**Adjusting pressure to reach a target density in Zr3Al3C5 (P6_3/mmc)**

This search looks for the pressure that brings the density of Zr3Al3C5 (P6_3/mmc) to 5.277 g/cm³ within 0.007 g/cm³. All runs use PBEsol in VASP 6.6.1. For now, the runs are limited to the settings 0, 1.5, 3, 4.5 and 6 GPa.

The first run, at 6 GPa, gives 5.351 g/cm³. The value so far is too high. Because pressure raises the density, the next run uses 4.5 GPa, which gives 5.316 g/cm³.

Next, 3 GPa is chosen as the setting nearest to 2.8 GPa, where a straight line through the last two runs meets the target. It gives 5.279 g/cm³. With 5.279 g/cm³ at 3 GPa, the target of 5.277 g/cm³ is met after three runs.